**Target density for YCd (CsCl type): scan of share of Cd replaced by Hg**

Sought: the share of Cd replaced by Hg at which YCd (CsCl type) has a density of 9.0 g/cm³, within 0.1 g/cm³. Calculations with PBEsol in GPAW. Only the settings 0, 25, 50, 75 and 100 % are available for runs.

First run at 0 % gives 6.7 g/cm³. Since the first run, at an extreme setting, fell short, the remaining candidates all lie on one side. 50 % gives 8.2 g/cm³. The last two runs, joined by a straight line, put the target near 77 %. At 75 %, the closest setting available: 9.0 g/cm³. That matches 9.0 g/cm³ within tolerance, and the search stops here, after three runs.

Each run above, listed in sequence:

```
share replaced (%)	density (g/cm³)
0	6.7
50	8.2
75	9.0
```